Screen of crystals that contain barium by volume per atom

The target is a volume per atom of 33.88 Å³, with a tolerance of 0.80 Å³, among 11 crystals that contain barium. Each candidate is calculated in turn with PBEsol in Quantum ESPRESSO 7.5.

Already available for all candidates is the mean atomic mass, given in this table.

```
candidate     structure  mean atomic mass (u)
Ba3Y2S6          I4/mmm                  71.1
BaLiCuO2          P-4m2                  48.0
Ba2TaSnO6          R-3m                  67.0
BaSiF6             R-3m                  34.9
BaSnF6             R-3m                  46.3
BaO           rock salt                  76.7
Ba2SeS             R-3m                  96.4
Ba2Mn2Se2OF2     I4/mmm                  66.3
BaCa2PbBiSbS       I4mm                 112.5
BaO2               Cmmm                  56.4
BaGeF6             R-3m                  40.5
```

Guided by earlier results for crystals that contain barium, the search assumes that a higher mean atomic mass mostly means a larger volume per atom. The search begins with BaSnF6, which gives 15.07 Å³. Since the value is below the target, a candidate with a higher mean atomic mass is chosen: Ba2SeS, at 96.4 u. Its result is 33.53 Å³. That makes it the crystal sought, and the search stops after two runs.